# Ge2Sn2TeSe3S4 (single layer): biaxial strain in its plane required for a given film height

Calculations with LDA in VASP were used to find at which biaxial strain in its plane the film height of Ge2Sn2TeSe3S4 (single layer) came to 3.354 Å, within 0.005 Å. The available settings were limited to -1.6, -0.8, 0, +0.8 and +1.6 %, and no runs were made at other values.

Starting at 0 %, the calculation returned 3.328 Å. Because the value was too low and the direction of change was not yet known, +1.6 % was tried next, with a result of 3.278 Å.

A straight line through the last two runs reached the target at about -0.83 %. The nearest available setting, -0.8 %, gave 3.351 Å. This met the tolerance, and the search stopped after three runs.